Finding the biaxial strain in the (0001) plane that gives Mg2SiGeO6 (R3) a target volume per atom

For Mg2SiGeO6 (R3), the biaxial strain in the (0001) plane is varied until the volume per atom comes to 9.439 Å³ within 0.010 Å³. Runs use GPAW with PBEsol. The available settings are -0.5, 0, +0.5 and +1 %. Runs at other settings are not possible.

Run 1 at 0 %: 9.367 Å³.

With the value too low, the search moves toward +1 % because stretching a crystal usually gives it more volume. That run gives 9.508 Å³.

From a straight line through the last two results, the target lies near +0.51 %. At +0.5 %, the closest available setting, the result is 9.438 Å³.

The run at +0.5 % gives 9.438 Å³, which meets the target of 9.439 Å³. The search took three runs.